The question was which of 14 crystals that contain gallium would reach an elastic constant C33 of 287.8 GPa, to within 8.0 GPa. To answer it, the elastic constant C33 was calculated for one candidate after another with PBEsol, using SIESTA. The table below lists the mean nearest-neighbour distance of each candidate, taken from earlier calculations.

```
candidate	mean nearest-neighbour distance (Å)
GaBSbAs (P3m1)	2.28
NaGaS2 (I4/mcm)	2.50
AlGaPN (P3m1)	2.07
Al2GaSb3 (I-4m2)	2.67
ScGaCu2O4 (P-3m1)	1.89
YGaN2 (P3m1)	2.03
LiGaSe2 (I-42d)	2.46
Al2GaP3 (I-4m2)	2.37
GaAs (wurtzite)	2.47
GaCuSe2 (I-42d)	2.43
GaInSb2 (P3m1)	2.71
Ga2CO (P-6m2)	2.02
AlGa2As3 (I-4m2)	2.47
Sc2AlGaO6 (P-6m2)	1.94
```

Earlier results for crystals that contain gallium showed that those with a larger mean nearest-neighbour distance mostly had a lower elastic constant C33, and this was used to guide the choice of candidates.

1. The first candidate was GaBSbAs, with a calculated elastic constant C33 of 102.9 GPa.
2. This was too low, so a crystal with a smaller mean nearest-neighbour distance was chosen next: ScGaCu2O4, whose mean nearest-neighbour distance was 1.89 Å. It gave 450.6 GPa.
3. From a straight line through the last two results, the target corresponded to a mean nearest-neighbour distance of about 2.07 Å. Among the candidates left, AlGaPN was nearest at 2.07 Å. Its result was 243.1 GPa.
4. A linear estimate based on the last two results gave a mean nearest-neighbour distance of about 2.03 Å. The closest remaining candidate, YGaN2 at 2.03 Å, gave 175.9 GPa.
5. The result for YGaN2 moved away from the target, against the rule of thumb, which showed that the mean nearest-neighbour distance was not all that mattered. The search continued. Since the result was below the target, I moved to a smaller mean nearest-neighbour distance and took Sc2AlGaO6 (1.94 Å). This gave 293.2 GPa.

Sc2AlGaO6 met the target with 293.2 GPa, after five runs.